At which biaxial strain in the (0001) plane does the band gap of CaMg2Sb2 (P-3m1) come to 1.24 eV, within 0.01 eV? We determine this with HSE06 in VASP 6.6.1. The calculations start from crystal structures relaxed with PBEsol. Only the settings -0.5, 0, +0.5 and +1 % are open to calculation.

Our first run uses 0 % and returns 1.31 eV. This lies above the target, and a single run does not show which way to go, so we make a second run at +0.5 %, which gives 1.25 eV. The value falls within the tolerance, and the search concludes here.